### Finding the biaxial strain in the (100) plane that gives a target strain normal to the plane for Mg2ZnCdO4 (C2/m)

For Mg2ZnCdO4 (C2/m), I searched for the biaxial strain in the (100) plane that gives a strain normal to the plane of 1.5 % within 0.1 %, using r2SCAN in the unnamed plane-wave code. There are no runs outside -2, -1, +1 and +2 %, so intermediate settings cannot be checked.

Starting at +2 % gives −1.4 %. The value so far is too low. Since a crystal that is stretched in a plane usually gets thinner across it, the next setting to try is −1 %, which gives 0.8 %.

Fitting a line through the last two results puts the target near −2.0 %. I ran the nearest setting, −2 %: 1.5 %. This meets the target within the tolerance. Total: three runs.